Among 9 crystals that contain strontium, we look for one with a formation energy of -1.9888 eV/atom, within 0.0500 eV/atom. We calculate candidates one by one with PBE in GPAW.

Our starting point is the mean atomic mass of each candidate, listed below.

| candidate | structure | mean atomic mass (u) |
|---|---|---|
| BaSrZr2O6 | Imm2 | 50.34 |
| Sr2RuS2O2 | Imm2 | 53.20 |
| SrHg | CsCl type | 144.11 |
| Sr2RuMoO6 | I4/m | 46.83 |
| CsSrI3 | P1 | 120.25 |
| Sr2HfSnO6 | Fm-3m | 56.84 |
| SrAgSeF | P4/nmm | 73.36 |
| BaSrMgWO6 | F-43m | 52.91 |
| Cs2SrPbCl6 | P4/mmm | 77.33 |

The choice follows a trend seen in earlier results for crystals that contain strontium. Those with a higher mean atomic mass mostly have a higher formation energy.

We start with CsSrI3, whose formation energy comes out at -1.7833 eV/atom.

That is too high, so we turn to a crystal with a lower mean atomic mass: Cs2SrPbCl6, with 77.33 u. It gives -1.9574 eV/atom.

With this crystal the search is complete after two runs, since it is the one we are looking for.